Calculations with RPBE in GPAW 26.7.0 are used to find the pressure at which the lattice parameter a of In (I4/mmm) comes to 3.449 Å, within 0.007 Å. Calculations can be run only at the settings 0, 1, 2, 3 and 4 GPa, so the answer has to be taken from among these values.

Starting at 0 GPa, the calculation gives 3.483 Å.

Here the value is too high, and pressure usually shortens the lattice parameters. This points to 1 GPa as the next setting, which yields 3.446 Å. Since this falls within the tolerance, the search is complete after two runs.